Take 12 crystals that contain oxygen. We're looking for a Young's modulus of 106 GPa, to within 9 GPa. We compute one candidate at a time, with HSE06 in the unnamed code. We already know the volume per atom of each candidate from earlier calculations. Here they are.

```
candidate,volume per atom (Å³)
NaTaO3 (cubic perovskite),12.2
CeO2 (fluorite),13.1
Cd2BiSbO6 (R3),13.7
CdBiO3 (R3),14.4
KTaO3 (cubic perovskite),12.7
TaAgO3 (cubic perovskite),12.4
BaSiO3 (cubic perovskite),10.8
BaSnO3 (cubic perovskite),14.0
BaGeO3 (cubic perovskite),11.9
BaTiO3 (cubic perovskite),12.6
Ba2TiSnO6 (Fm-3m),13.3
LiTaO3 (cubic perovskite),12.1
```

We look at earlier results for crystals that contain oxygen. Those with a larger volume per atom mostly show a lower Young's modulus. So we choose with that in mind. We start with BaGeO3. Its Young's modulus comes out at 304 GPa. Above target. Next is BaSnO3, whose volume per atom is larger, at 14.0 Å³. We get 253 GPa. The value is too high, so we move to a larger volume per atom. We take CdBiO3 (14.4 Å³) and get 101 GPa. That is within the tolerance of the target. So we have found it, after three runs.